The aim of this part of the work was to locate the pressure for which the volume per atom of GaTlBi2 (P4/mmm) equals 29.592 Å³ within a tolerance of 0.200 Å³. The calculations were carried out with revPBE in SIESTA 5.4.2. Since runs are possible only at 0, 1.5, 3 and 6 GPa, the answer is restricted to these values.

Starting at 0 GPa, we obtain 31.152 Å³.
It is known that pressure lowers the volume per atom. As the current result was too high, this pointed to 1.5 GPa as the next setting, and the run there gave 29.969 Å³.
The direction of the last step was correct, but its size was insufficient. A run further along, at 3 GPa, gives 28.990 Å³.
No available setting reached the target of 29.592 Å³ within the tolerance. Although it lies between the results for the adjacent settings 1.5 GPa and 3 GPa, both miss it, with 1.5 GPa coming closest at 29.969 Å³. A straight line between the two results would reach the target at about 2.1 GPa.